We look for the biaxial strain in its plane that gives Ga2SeS (single layer) a minimum direct gap of 2.506 eV, to within 0.040 eV. Each run is an HSE06@PBE calculation in GPAW 26.7.0. All structures come from an earlier relaxation with PBE. The choice of settings is fixed. Calculations can be done at 0, +1, +2 and +4 %, and at no other values.

The search begins at 0 %, with a result of 2.937 eV. Because the first run sat at the end of the range and came out too high, only one side can be searched. +2 % is tried next. It yields 2.491 eV.

At +2 %, the result of 2.491 eV meets the target. In total, two runs were made. An interpolation between runs suggests exactly 2.506 eV at roughly +1.93 %.